The aim was to find which of 8 films with (11-20) faces that contain carbon has an electron affinity of 4.86 eV to within 0.06 eV. Candidates were calculated one after another with SIESTA 5.4.2 at the LDA level. All calculations were performed on geometries previously relaxed with PBEsol.

The band gap of each candidate, as known from earlier calculations, is listed in the following table.

| candidate | crystal structure | film | band gap (eV) |
|---|---|---|---|
| Si5Ge4C(11-20) | R3m | 3.8 Å | 0.6 |
| HfSiC2(11-20) | R3m | 9.8 Å | 0.8 |
| TiSiC2(11-20) | R3m | 6.3 Å | 0.7 |
| Si3SnC4(11-20) | P3m1 | 8.0 Å | 0.2 |
| Cs4CuRhC4(11-20) | P-3m1 | 8.4 Å | 0.8 |
| Si3Ge2C(11-20) | P3m1 | 3.6 Å | 0.5 |
| AlInTeC(11-20) | R3m | 5.8 Å | 0.3 |
| Al2TeC(11-20) | R3m | 9.0 Å | 0.4 |

Earlier results for films with (11-20) faces that contain carbon show that those with a larger band gap mostly have a smaller electron affinity. This trend was used to guide the choice of candidates.

Initially, Si3Ge2C(11-20) was calculated, and its electron affinity was found to be 4.49 eV. The result lay below the target. Accordingly, a candidate with a smaller band gap was selected, namely Al2TeC(11-20) (0.4 eV), which gave 4.04 eV. The value for Al2TeC(11-20) runs against the assumed trend and lies further from the target, which shows that more than the band gap is involved. Further candidates were considered. A crystal with a smaller band gap was required, since the result was too low. For AlInTeC(11-20), with 0.3 eV, the calculation yielded 4.41 eV. Fitting a straight line to the last two results pointed to a band gap of about 0.2 eV. Next was Si3SnC4(11-20), with 0.2 eV, the nearest available. Result: 4.87 eV. Agreement within the tolerance was thereby obtained, and the search among the crystals was ended after four runs.